Finding the thickness of a film with (010) faces at which LiC (Immm) reaches a set ionisation energy

Which thickness of a film with (010) faces brings the ionisation energy of LiC (Immm) to 6.057 eV, within 0.010 eV? Calculations with PBE, done in GPAW, settle this. The crystal structures were relaxed beforehand with PBEsol, a different method. Runs are possible only at 4.8, 7.2, 9.6 and 12 Å.

Run 1 is at 9.6 Å. It gives 6.016 eV. The result lies below the target. A second run at 4.8 Å is needed to find the direction. It gives 5.771 eV. Wrong direction. Next run on the other side, at 12 Å: 6.055 eV. The target 6.057 eV is met within the tolerance. The search ends here.